Search over strain along [0001] under uniaxial stress for the target transverse strain of In3Co2Au3 (P3m1)

For In3Co2Au3 (P3m1), we vary the strain along [0001] under uniaxial stress and calculate the transverse strain with rVV10 in the unnamed code until it meets 1.541 %, within 0.200 %. The search is limited to the settings -3, -1.5, +1.5 and +3 %.

A first run at -1.5 % returns 0.715 %. The current result is too low, and a crystal that is stretched in one direction usually shrinks across it. The next run therefore uses -3 % and yields 1.452 %. The result matches the target of 1.541 % within the tolerance, and the search stops after two runs.